FeCoNiPd (Pmmm): strain along [100] under uniaxial stress required for a target Fermi velocity

Calculations with PBEsol in VASP 6.6.1 determine at which strain along [100] under uniaxial stress the Fermi velocity of FeCoNiPd (Pmmm) reaches 3.430 ×10⁵ m/s within 0.008 ×10⁵ m/s. Computations were restricted to -3, -2, -1 and 0 %.

The first run, at 0 %, gives 3.369 ×10⁵ m/s.

The first run, at the limit of the available settings, gave too low a value. Only the settings on one side are left, and −1 % is tried next: 3.408 ×10⁵ m/s.

A straight line through the last two runs reaches the target at about −1.6 %. The nearest available setting, −2 %, gives 3.446 ×10⁵ m/s.

Neither −2 % nor −1 %, which are neighbours among the available settings, gives a result within tolerance, although the target 3.430 ×10⁵ m/s lies between their results. Of the two, −2 % is closer, with 3.446 ×10⁵ m/s. A linear estimate places the target at about −1.6 %.

All runs described above are listed below in the order in which they were performed.

| strain (%) | mean Fermi velocity (×10⁵ m/s) |
|---|---|
| 0 | 3.369 |
| −1 | 3.408 |
| −2 | 3.446 |